The target is an exciton binding energy of 3.002 eV, within 0.080 eV. There are 9 crystals that contain oxygen to choose from. Each is calculated in turn with G0W0+BSE in VASP. The structures used here were relaxed with HSE06+D3 before these calculations were made. The refractive index at 589 nm with excitons of every candidate is known from earlier calculations. We list them below.

| candidate | refractive index at 589 nm, with excitons |
|---|---|
| H4CN2O (P-42_1m) | 1.60 |
| H4CN2O (Pnma) | 1.61 |
| CO2 (rutile) | 1.43 |
| TeCO (R3m) | 1.73 |
| SO2 (Aea2) | 1.52 |
| CO2 (Pbcn) | 1.41 |
| FeC5O5 (C2/c) | 1.71 |
| SeCO (R3m) | 1.62 |
| RuC3Br2O3 (C2/m) | 1.83 |

Among crystals that contain oxygen, a higher refractive index at 589 nm with excitons mostly goes with a smaller exciton binding energy. This follows from earlier results and guides the search.

We start with RuC3Br2O3, which gives 1.693 eV.

Too low. A crystal with a lower refractive index at 589 nm with excitons is next. SeCO has 1.62 and gives 3.780 eV.

By a linear estimate, the target needs a refractive index at 589 nm with excitons of about 1.70. Among the remaining crystals, FeC5O5 is closest at 1.71. Its result is 2.952 eV.

The result is close enough to the target of 3.002 eV. This crystal is the answer, found after three runs.